Finding the strain along [1-100] under uniaxial stress that gives HfSiC2 (P3m1) a chosen volume per atom

Calculations with PBE in CP2K 2026.2 are used to find the strain along [1-100] under uniaxial stress at which HfSiC2 (P3m1) has a volume per atom of 13.038 Å³, to within 0.007 Å³. The choice is limited to -2.4, -1.6, -0.8 and 0 %, because runs were possible only at these settings.

A first run at 0 % results in 13.175 Å³. Up to this point the value was too high. It is known that stretching a crystal usually gives it more volume, so the search moved to -1.6 % and obtained 13.086 Å³.

A linear estimate based on the last two runs points to about -2.46 %. We therefore run at -2.4 %, the closest available setting, and obtain 13.040 Å³. The difference from the target is within the tolerance, and the search was complete after three runs.

The complete set of runs, in the order in which they were made, is shown in the table below.

| strain (%) | volume per atom (Å³) |
|---|---|
| 0 | 13.175 |
| -1.6 | 13.086 |
| -2.4 | 13.040 |